Finding a crystal with a chosen maximum atomic spin moment among crystals that contain indium

Calculations with PBE+U in VASP are used to find, among 12 crystals that contain indium, one whose maximum atomic spin moment is 1.01 μB within 0.20 μB. Candidates are taken one at a time. The table below gives the volume per atom of each candidate, taken from earlier calculations.

| candidate | structure | volume per atom (Å³) |
|---|---|---|
| Gd2In9Ni3 | Cmcm | 21.21 |
| V2In2O7 | Fd-3m | 11.31 |
| Gd5In11Fe4Ni2 | Cmmm | 21.49 |
| InCoF5 | Cmcm | 15.26 |
| V2Al2In2O9 | Pbam | 12.14 |
| ZrInNiF7 | Cmcm | 15.06 |
| Gd5In4Pd2 | Pbam | 25.45 |
| Mn2InAsO6 | Cmcm | 15.25 |
| InFeCo3O6 | Cm | 12.28 |
| SrMnInO4 | Pnma | 16.15 |
| Cs2Cr2In2O7 | P-31m | 15.22 |
| EuIn4Pd | Cmcm | 25.07 |

Previous work on crystals that contain indium shows that a larger volume per atom usually goes with a larger maximum atomic spin moment. Within crystals that contain indium, this serves as a guide when choosing which candidate to calculate.

1. Beginning with Mn2InAsO6, the result is 4.61 μB.
2. The result is above the target, which points to a crystal with a smaller volume per atom. V2In2O7, whose volume per atom is 11.31 Å³, gives 1.00 μB.

This is the crystal sought, as its value is close enough to 1.01 μB.